Which of 11 films with (110) faces has an electron affinity of 1.67 eV, within 0.10 eV? We calculate the electron affinity for one candidate at a time with r2SCAN in GPAW 26.7.0.

The following table summarises what earlier calculations tell us about the band gap of each candidate.

| candidate | crystal structure | film | band gap (eV) |
|---|---|---|---|
| ZnSnSb2(110) | I-42d | 4.4 Å | 0.7 |
| HgS(110) | zinc blende | 16.6 Å | 0.6 |
| GaAs(110) | zinc blende | 16.1 Å | 1.2 |
| AlAs(110) | zinc blende | 6.1 Å | 0.6 |
| AlN(110) | zinc blende | 4.6 Å | 2.1 |
| InAgS2(110) | I-42d | 8.4 Å | 1.6 |
| HgCdTe2(110) | Pmc2_1 | 11.9 Å | 1.1 |
| SrCaOsH6(110) | F-43m | 10.4 Å | 2.3 |
| AlP(110) | zinc blende | 5.8 Å | 0.7 |
| CuBr(110) | zinc blende | 4.0 Å | 1.8 |
| NaI(110) | rock salt | 9.1 Å | 4.0 |

Previous results for films with (110) faces point to a simple trend, in which those with a larger band gap mostly have a smaller electron affinity. The choice of candidates follows this trend.

For the first candidate, ZnSnSb2(110), the calculation gives 4.31 eV. To bring the result down, we choose SrCaOsH6(110), whose band gap is larger at 2.3 eV. The calculation gives 1.74 eV. The value agrees with the target within the tolerance, and the search is complete after two runs.